Finding the strain along a shortest lattice vector under uniaxial stress at which ReMoTe2S2 (single layer) reaches the wanted density of states near the Fermi level

This report tracks a search for the strain along a shortest lattice vector under uniaxial stress that brings the density of states near the Fermi level of ReMoTe2S2 (single layer) to 0.55 states/eV per atom within 0.01 states/eV per atom, using PBEsol in PySCF 2.15.1. Only the settings -2.4, -1.2, 0, +1.2 and +2.4 % are available for runs.

The first run, at -1.2 %, gives 0.45 states/eV per atom.

The value is too low. With one run the direction is unknown, so we try -2.4 %, which gives 0.42 states/eV per atom.

A linear estimate from the last two runs puts the target near +2.8 %. We run at +2.4 %, the closest available setting, and get 0.57 states/eV per atom.

A straight line through the last two runs reaches the target at about +1.8 %. The nearest available setting, +1.2 %, gives 0.52 states/eV per atom.

The search ends without a match. Between the neighbouring settings +1.2 % and +2.4 % the result crosses 0.55 states/eV per atom, but neither falls within tolerance. +2.4 % comes closest, with 0.57 states/eV per atom, and a straight line between the two gives about +1.9 %.